Among 9 crystals of space group Pm that contain sulfur, a crystal is sought whose shear modulus is 30.0 GPa, to within 2.0 GPa. For this purpose the shear modulus is calculated candidate by candidate with PET-OMat-S using UPET 0.3.1. The mean nearest-neighbour distance of each candidate is known from earlier calculations and is listed in the table below.

| candidate | mean nearest-neighbour distance (Å) |
|---|---|
| Zn2Cd2Te2SeS | 2.5737 |
| ZnSn5Se5S | 2.6589 |
| Nb2InCoS2 | 2.3593 |
| GaAuTeS | 2.4892 |
| Mg2Hg2TeSe2S | 2.6081 |
| ZrCu2PbS4 | 2.3951 |
| Nb2AlCoS2 | 2.3524 |
| Nb2Mo2Se5S | 2.5429 |
| Nb2GaCoS2 | 2.3462 |

For crystals of space group Pm that contain sulfur, a larger mean nearest-neighbour distance has mostly been found to go with a lower shear modulus in earlier results, and the choice of the next candidate is guided accordingly.

As the first candidate, GaAuTeS is taken. Its shear modulus comes out as 7.7 GPa. Since the value falls short of the target, a candidate with a smaller mean nearest-neighbour distance is chosen, namely Nb2InCoS2 (2.3593 Å). The calculation yields 55.5 GPa. If the last two results are joined by a straight line, the target corresponds to a mean nearest-neighbour distance of about 2.4286 Å. Among the remaining crystals, ZrCu2PbS4, at 2.3951 Å, lies nearest. It yields 30.3 GPa. Since this value lies within the tolerance, the crystal is identified as the one that was sought, three runs having been made in all.